The search looks among 9 crystals of space group R-3m for one with an effective hole mass of 0.38 mₑ ± 0.03 mₑ. Candidates are calculated one by one with r2SCAN in the unnamed code.

The candidates and their minimum direct gaps, as obtained in earlier calculations, are as follows.

| candidate | minimum direct gap (eV) |
|---|---|
| BaHgSe2 | 2.7 |
| LiCuCl2 | 2.7 |
| SrCaO2 | 4.1 |
| ScSiO | 1.1 |
| MgSn3C4N8 | 2.2 |
| LiAgCl2 | 3.6 |
| YSc4N5 | 1.2 |
| LiAuCl2 | 1.9 |
| Pb8Te4SeS3 | 0.9 |

Among crystals of space group R-3m, a larger minimum direct gap has mostly gone with a larger effective hole mass in earlier results, and the search uses this as a guide.

1. The first candidate is MgSn3C4N8, with an effective hole mass of 0.54 mₑ.
2. That is too high, so a crystal with a smaller minimum direct gap comes next: LiAuCl2, with a minimum direct gap of 1.9 eV. It gives 0.97 mₑ.
3. Against expectation, LiAuCl2 moves the result away from the target. The minimum direct gap is therefore not the only factor, and further candidates follow. Since the value is above the target, the next candidate has a smaller minimum direct gap: Pb8Te4SeS3 at 0.9 eV, giving 0.14 mₑ.
4. Joining the last two results by a straight line gives a minimum direct gap of roughly 1.2 eV. Among those left, YSc4N5 is nearest at 1.2 eV. It yields 0.36 mₑ.

This value matches the target of 0.38 mₑ within the tolerance, so the search ends with this crystal.